**Locating the biaxial strain in the (001) plane at which SiGeO4 (Pc) reaches a set minimum direct gap**

The question for SiGeO4 (Pc) is which biaxial strain in the (001) plane gives a minimum direct gap of 7.436 eV within 0.006 eV. Runs with PBE0@PBE in GPAW settle it. Structures used here come from earlier relaxations with LDA. Only the settings -1.5, 0, +1.5 and +3 % can be computed, and the search is restricted to them.

At 0 %, the first result is 7.538 eV.

The first value is too high, and one point gives no direction. The run at +3 % returns 7.440 eV. The result is close enough to 7.436 eV, and no further runs are needed.